# Target electronic permittivity for SrTiO3 (Amm2): a scan over strain along [100] under uniaxial stress

The target is an electronic permittivity of 5.46 for SrTiO3 (Amm2), with a tolerance of 0.01. The setting varied is the strain along [100] under uniaxial stress. Each run uses r2SCAN in the unnamed plane-wave code. The set of possible settings was limited to -0.8, 0, +0.8 and +1.6 %.

Run one is at 0 %, with a result of 5.50. This is too high. One run does not show which direction to go, so a second run is made at −0.8 %. It gives 5.46. This value meets the target of 5.46 within the tolerance. The search is complete.